## MoC (WC type): reaching a target lattice parameter a by varying the pressure

The question here is at which pressure the lattice parameter a of MoC (WC type) reaches 2.8934 Å, within 0.0010 Å. Calculations with PBEsol in ABINIT 10.8.3 answer it. Since the calculations can only be done at 0, 2.5, 5 and 10 GPa, the question really comes down to which of these settings gets closest.

A first run at 5 GPa gives 2.8798 Å.

The current result is too low, and pressure usually shortens the lattice parameters. Putting those two together, the next setting to try was 2.5 GPa. It gave 2.8867 Å.

A linear estimate from the last two runs suggests 0.1 GPa. I ran the nearest available setting, 0 GPa, and got 2.8938 Å.

That is within the tolerance, so the search stops here.

The table below collects all of these runs, in the sequence in which they were carried out.

| pressure (GPa) | a (Å) |
|---|---|
| 5 | 2.8798 |
| 2.5 | 2.8867 |
| 0 | 2.8938 |